At which pressure does the mean nearest-neighbour distance of KH (rock salt) come to 2.664 Å, to within 0.010 Å? Calculations with LDA in VASP 6.6.1 are used to find out. Only the settings 0, 1.5, 3 and 6 GPa can be run.

At 0 GPa, the calculated value is 2.736 Å. So far the value is too high. It is known that pressure usually brings the atoms closer together. The next setting is therefore 3 GPa, which gives 2.618 Å. A straight line through the last two runs reaches the target at about 1.8 GPa. The nearest available setting is 1.5 GPa, which gives 2.669 Å. This is within the tolerance, and the search ends.